### Progress on adjusting share of Al replaced by Cd to bring the lattice parameter c of Al4GaAs5 (Cm) to a target value

The question for Al4GaAs5 (Cm) is at which share of Al replaced by Cd its lattice parameter c reaches 9.9999 Å, within 0.0090 Å. We answer it with PBEsol calculations in VASP. The setup allows runs at 0, 8.33, 12.5 and 25 % only, and nothing in between.

The search begins at 0 %, with a result of 9.8317 Å. The first run already used the setting at the end of the range, and its value came out too low. Only settings on one side remain, so the next run used 12.5 %, which gave 9.9572 Å. The direction was right, but the step was too short. At 25 %, further along, the result is 10.0035 Å. This lies close enough to the target value of 9.9999 Å, so no further runs are needed.